The question in this section is which of 15 crystals that contain sulfur has a density of 8.907 g/cm³, to within 0.200 g/cm³. The density was calculated one candidate at a time with SevenNet-0+D3(BJ) in SevenNet. The mean atomic mass of each candidate is already known and is listed in the table below.

| candidate | mean atomic mass (u) |
|---|---|
| ReTeS (F-43m) | 115.3 |
| ZrHf2SnS8 (I-42m) | 68.6 |
| W2SeS3 (Cm) | 90.5 |
| HfS2 (CdI2 type) | 80.9 |
| ZrHfSn2S8 (Pm) | 63.6 |
| Sb2S3 (Pnma) | 67.9 |
| CuBSeS (P-4) | 46.3 |
| Zr3HfS8 (P-43m) | 59.1 |
| BaCaW2S8 (I-4) | 66.8 |
| NbS2Cl2 (C2/m) | 45.6 |
| InS (P6_3/mmc) | 73.4 |
| W2MoSeS5 (Cm) | 78.1 |
| CdS (rock salt) | 72.2 |
| Mg4TeSeS2 (P3m1) | 46.0 |
| LiBS2 (I-42d) | 20.5 |

Among crystals that contain sulfur, previous results show that the density is mostly higher where the mean atomic mass is higher, so the choice was guided by the mean atomic mass.

The first candidate is BaCaW2S8, and its density comes out as 4.344 g/cm³. As this is too low, a crystal with a higher mean atomic mass was needed, and ReTeS, at 115.3 u, gives 9.037 g/cm³. The result is within the tolerance of the target, which means this is the crystal being looked for. The search took two runs.